The question is which of 15 sheets that contain hafnium has an ionisation energy of 6.36 eV, within 0.07 eV. The ionisation energy is calculated with LDA in GPAW 26.7.0, one candidate after the other.

The table lists the mean nearest-neighbour distance of each candidate from earlier calculations.

```
candidate             form  mean nearest-neighbour distance (Å)
HfBr2         single layer                               2.6970
HfNb2MoSe4S4  single layer                               2.4747
ZrHfAs2I2     single layer                               2.7600
HfSe2             3 layers                               2.6347
ZrHfBr2N2     single layer                               2.3476
Zr2HfSe6      single layer                               2.6374
ZrHfS4        single layer                               2.5131
ZrHfSeS3      single layer                               2.5317
Hf3Se5S       single layer                               2.5879
HfO2              3 layers                               2.0773
ZrHfI2N2      single layer                               2.4199
HfSnS4        single layer                               2.5193
Hf2Se3S       single layer                               2.5689
HfS2              5 layers                               2.5116
HfSeS             4 layers                               2.5519
```

Earlier results for sheets that contain hafnium show that those with a larger mean nearest-neighbour distance mostly have a lower ionisation energy. This guides the choice. First candidate: Hf2Se3S. Result: 5.70 eV. Too low. We pick a candidate with a smaller mean nearest-neighbour distance, HfNb2MoSe4S4 (2.4747 Å). The result is 6.06 eV. The last two results give a linear estimate: a mean nearest-neighbour distance of about 2.3962 Å. Of the candidates left, ZrHfI2N2 is closest, at 2.4199 Å. It gives 5.13 eV. Against the rule of thumb, ZrHfI2N2 moved away from the target. Other factors than mean nearest-neighbour distance matter too. We go on. Since the result falls short of the target, the next candidate should have a smaller mean nearest-neighbour distance. This is HfO2 (2.0773 Å), which gives 8.16 eV. A straight line through the last two results points to a mean nearest-neighbour distance of about 2.2808 Å. So ZrHfBr2N2, with 2.3476 Å, is next. This gives 6.40 eV. This is the crystal the search looked for.